This search looks for the strain along [010] under uniaxial stress that brings the band gap of CdSiGeSnO7 (P1) to 3.068 eV, within 0.006 eV, using r2SCAN in VASP 6.6.1. Runs are possible only at -2.4, -1.2, 0, +1.2 and +2.4 %.

Run one is at 0 % and gives 3.043 eV. Too low. With one point the direction is unknown, so the next run is at +1.2 %, giving 3.006 eV.

The last two runs give a linear estimate of about -0.8 %. Nearest available: -1.2 %, with 3.071 eV. This is within the tolerance, so the search ends.